We search 14 crystals of two elements for a band gap of 1.82 eV, with a tolerance of 0.20 eV. Candidates are calculated one by one using rev-vdW-DF2 in Quantum ESPRESSO 7.5.

The table below lists the formation energy of each candidate from earlier calculations.

```
candidate,formation energy (eV/atom)
WS2 (R3m),-0.97
PdCl2 (C2/c),-0.57
Ta2Te (P4/nmm),-0.20
Sn3C2 (Imm2),0.91
MgCl2 (CdI2 type),-2.08
SnTe (NiAs type),-0.26
PbF2 (Pnma),-2.48
ZrBr4 (P2/c),-1.68
WC (R3m),-0.02
RuS2 (Pa-3),-0.75
SnI2 (Pnma),-0.78
PbBr2 (CdI2 type),-1.14
As4Te3 (R-3m),0.02
Ge3C2 (Imm2),0.68
```

For crystals of two elements, earlier results link a higher formation energy to a smaller band gap in most cases. The choice of candidates follows this rule.

The search begins with RuS2, which gives 0.51 eV. The value is too low. ZrBr4, with a lower formation energy of -1.68 eV/atom, comes next and gives 2.69 eV. Drawing a straight line through the last two results gives a formation energy of about -1.31 eV/atom for the target. Next, then, is PbBr2 (-1.14 eV/atom), with 2.35 eV. This is too high, so the next candidate has a higher formation energy: SnI2, with -0.78 eV/atom. It gives 1.80 eV. This is the crystal the search was looking for.